## Screening sheets that contain iodine for ionisation energy

Among 14 sheets that contain iodine, the one sought has an ionisation energy of 4.86 eV, allowing 0.10 eV. Its ionisation energy is obtained candidate by candidate with PBE+D3(BJ) in Quantum ESPRESSO. From earlier calculations, the band gap of every candidate is already known:

```json
[
  {"candidate": "IO3", "form": "2 layers", "band gap (eV)": 1.9},
  {"candidate": "CaCdI4", "form": "4 layers", "band gap (eV)": 2.3},
  {"candidate": "CdI2", "form": "parallel, I over Cd", "band gap (eV)": 2.2},
  {"candidate": "SnPb3I8", "form": "2 layers", "band gap (eV)": 2.2},
  {"candidate": "LaI3", "form": "single layer", "band gap (eV)": 3.1},
  {"candidate": "Sb2S2IBr", "form": "single layer", "band gap (eV)": 1.8},
  {"candidate": "AsI3", "form": "3 layers", "band gap (eV)": 2.0},
  {"candidate": "PbI2", "form": "single layer", "band gap (eV)": 2.6},
  {"candidate": "LiIO4", "form": "4 layers", "band gap (eV)": 1.8},
  {"candidate": "CuI", "form": "turned 180°, I over a hollow", "band gap (eV)": 1.8},
  {"candidate": "Sb2SeSI2", "form": "2 layers", "band gap (eV)": 1.4},
  {"candidate": "BiSbS2I2", "form": "single layer", "band gap (eV)": 1.7},
  {"candidate": "CdPbI4", "form": "single layer", "band gap (eV)": 2.3},
  {"candidate": "Cd2AsI", "form": "single layer", "band gap (eV)": 0.3}
]
```

The choice is guided by earlier results for sheets that contain iodine: those with a larger band gap mostly have a higher ionisation energy.

CdI2 comes first. Its ionisation energy is 6.26 eV. With the result too high, BiSbS2I2 is chosen for its smaller band gap of 1.7 eV. It returns 6.19 eV. Since the result exceeds the target, Sb2SeSI2 follows, its band gap being smaller at 1.4 eV. The result is 6.03 eV. Too high a value calls for a smaller band gap. The candidate Cd2AsI, with 0.3 eV, is calculated next and gives 4.22 eV. Results so far, together with the search rule, put the band gap of the sought crystal between 0.3 eV and 1.4 eV. Among the untried candidates, none lies in this range, so the search stops here after four runs. The closest value, 4.22 eV, was that of Cd2AsI.